The aim is to find the biaxial strain in the (0001) plane giving BN (P6_3/mmc) a mean nearest-neighbour distance of 1.41 Å, accurate to 0.01 Å. Each run is a rev-vdW-DF2 calculation in VASP. We can run calculations at -2.4, -1.2, 0, +1.2 and +2.4 % and at no other settings.

Starting at 0 %, the result is 1.45 Å.

As stretching a crystal usually moves its atoms apart, and the result so far is too high, -1.2 % is tried next. It yields 1.43 Å.

From a straight line through the last two runs, the target should lie near -2.4 %. A run at -2.4 %, the nearest setting on offer, gives 1.41 Å.

The result lies within the tolerance, which ends the search after three runs.